The target is a density of 5.576 g/cm³ for TiN (rock salt), with a tolerance of 0.020 g/cm³. The setting to be varied is the biaxial strain in the (001) plane. All runs use LDA in VASP 6.6.1. Only the settings -2, -1, 0, +1 and +2 % can be computed. Values between them are not available.

We begin at +1 %. The result is 5.536 g/cm³. So far the result is too low. It is known that stretching a crystal usually lowers its density. The search therefore moves to -1 %. The value there is 5.721 g/cm³.

The target lies between the results at -1 % and +1 %. The next run is therefore at 0 %, between the two. It gives 5.627 g/cm³. The settings 0 % and +1 % are neighbours, and the target of 5.576 g/cm³ lies between their results. Neither result is within the tolerance. The closest is +1 %, with 5.536 g/cm³. A straight line between the two results reaches the target at about +0.6 %.